We ask which of 8 films that contain tellurium has an ionisation energy of 4.545 eV, within 0.040 eV. The ionisation energy is calculated with PBEsol in VASP, one candidate at a time. For each candidate, the table below lists the mean nearest-neighbour distance obtained in earlier calculations.

```
candidate         crystal structure                     film  mean nearest-neighbour distance (Å)
HgCdTe2(11-20)                 P3m1                    6.9 Å                                2.766
Zn3Te2Se(10-10)                   –  11 Å, Se at the surface                                2.501
Mg2Cd3Te5(11-20)                R3m                    9.2 Å                                2.757
YAgTe2(100)                 P-42_1m                   13.8 Å                                2.821
SnPb3Te2Se2(100)               C2/m                    7.2 Å                                2.937
TlBiTeSe(11-20)                 R3m                    4.4 Å                                2.823
MnZnTe2(11-20)                  R3m                    8.7 Å                                2.613
KAlTe2(101)                  I4/mcm                    5.3 Å                                2.867
```

Earlier results for films that contain tellurium show that those with a larger mean nearest-neighbour distance mostly have a lower ionisation energy. This trend guides the choice among the candidates.

1. The first candidate is TlBiTeSe(11-20), and its ionisation energy comes out as 4.782 eV.
2. This is too high, so a crystal with a larger mean nearest-neighbour distance is chosen next: KAlTe2(101), with a mean nearest-neighbour distance of 2.867 Å. It gives 4.548 eV.

The search thus ends with this crystal, which matches the target of 4.545 eV within the tolerance. In total it took two runs.